Calculations with r2SCAN in the unnamed code were used to find the uniaxial strain along z giving Pt (fcc) a pressure of 9.1 GPa, within 0.4 GPa. Only the settings -3, -2.5, -2, -1.5, -1 and −0.5 % were available for the runs.

A first run at −1.5 % gave 4.3 GPa. The result up to this point was too low, and stretching a crystal lowers the pressure in it. The search therefore went on with −2 %, which gave 5.8 GPa.

From the last two runs, a linear estimate pointed to about −3.10 %. At −3 %, the nearest setting available, the result was 9.0 GPa. That met the target of 9.1 GPa within the tolerance, so the search stopped.